I search for the pressure that gives Ca2ZnCl2O2 (I4/mmm) a lattice parameter a of 3.899 Å (tolerance 0.007 Å), calculating with PBEsol in VASP. I can only run the calculations at 0, 5, 10 and 15 GPa.

Starting point: 0 GPa, giving 3.950 Å. The last result is too high, and pressure usually shortens the lattice parameters. I therefore chose 5 GPa as the next setting. Result: 3.900 Å. This is close enough to 3.899 Å, and the search ends.